**Exercise: the biaxial strain in the (100) plane that gives TiWO5 (Amm2) a chosen volume per atom**

Find the biaxial strain in the (100) plane at which TiWO5 (Amm2) has a volume per atom of 13.0 Å³, within 0.1 Å³. The runs use PBE in VASP. Only the settings -4.5, -3, -1.5 and 0 % can be used for runs.

We begin at −4.5 % and obtain 12.2 Å³. With the value too low and given that stretching a crystal usually gives it more volume, the search moves to −3 %. Result: 12.6 Å³.

A linear estimate gives about −1.5 %. The nearest setting that can be run is −1.5 %. It gives 12.9 Å³. This matches 13.0 Å³ within the tolerance, which ends the search.